Runs at different values of the biaxial strain in the (0001) plane were performed with rigid-ion Morse in LAMMPS in order to bring the density of CrFe3O6 (R3) to 5.59 g/cm³, within 0.01 g/cm³. Runs are possible at -2, -1, 0, +1 and +2 % only, and no other settings were considered.

Starting at 0 %, the calculation yields 5.46 g/cm³. Because stretching a crystal usually lowers its density, and the current value is too low, the search was moved to −2 %. There, 5.59 g/cm³ was obtained. This meets the target: at −2 %, 5.59 g/cm³ is obtained.